Aim of this experiment: find the biaxial strain in the (0001) plane that brings the band gap of MoS2 (P6_3/mmc) to 1.18 eV (tolerance 0.01 eV). Method: G0W0@PBE, as implemented in ABINIT. We took the crystal structures from an earlier relaxation with PBE+D3(BJ). For this question, only the settings -1.6, -0.8, 0, +0.8 and +1.6 % are open to us in the runs.

Run 1 is made at +0.8 %. Result: 1.20 eV. That is too high. With one run we cannot tell which way to go, so a second run is made at -0.8 %. It gives 1.24 eV. Drawing a straight line through the last two results, we expect the target near +1.60 %. The closest setting we can use is +1.6 %. It gives 1.18 eV. The result is within the tolerance, which completes the search. In total we made three runs.